# Searching crystals that contain oxygen for a wanted elastic constant C13

Out of 8 crystals that contain oxygen, which one has an elastic constant C13 of 37.3 GPa (within 3.0 GPa)? To find out, we calculated the elastic constant C13 for the candidates one after the other, using PBEsol in the unnamed plane-wave code.

Earlier calculations give us the volume per atom of each candidate, listed in the following table.

| candidate | volume per atom (Å³) |
|---|---|
| Lu2MgHfO6 (R3) | 12.3 |
| Ba3ZrNb2O9 (P-3m1) | 13.9 |
| Mg2GeO4 (P-3m1) | 11.0 |
| Ca2Ti2O5 (P4/mmm) | 11.9 |
| Ca2AuBrO2 (R-3m) | 19.4 |
| K3NaTe2O8 (P-3m1) | 17.5 |
| Rb2IBrO6 (R3m) | 18.0 |
| SnPb3O6 (R-3) | 14.4 |

Among crystals that contain oxygen, earlier results show that a lower elastic constant C13 is mostly found where the volume per atom is larger. This guided our choice.

The first candidate is Ba3ZrNb2O9, and its elastic constant C13 comes out as 125.6 GPa.

This is too high, so next we tried a crystal with a larger volume per atom: Ca2AuBrO2, whose volume per atom is 19.4 Å³. It gives 37.3 GPa.

Since this is within the tolerance of the target, we can stop here.